Locating a desired value of density of states near the Fermi level among crystals with the rock-salt structure that contain antimony

Which of 11 crystals with the rock-salt structure that contain antimony comes to a density of states near the Fermi level of 0.133 states/eV per atom, within 0.020 states/eV per atom, was determined through successive PBE calculations in GPAW, one candidate per run. For each candidate, the mean nearest-neighbour distance had already been calculated. These values are as follows.

```
candidate	mean nearest-neighbour distance (Å)
CdSb	3.005
TiSb	2.798
LaSb	3.272
AlSb	2.875
NiSb	2.628
SiSb	2.825
InSb	3.063
GaSb	2.896
SnSb	3.090
SbSe	2.994
YSb	3.097
```

Among crystals with the rock-salt structure that contain antimony, a larger mean nearest-neighbour distance has in earlier results mostly gone with a lower density of states near the Fermi level, which served as a guide in choosing the next candidate.

1. The search begins with InSb, which gives 0.658 states/eV per atom.
2. The value being too high, the search turns to LaSb, which has a larger mean nearest-neighbour distance (3.272 Å). Its calculated value is 0.132 states/eV per atom.

This crystal is therefore the one that was sought, and the search ended there.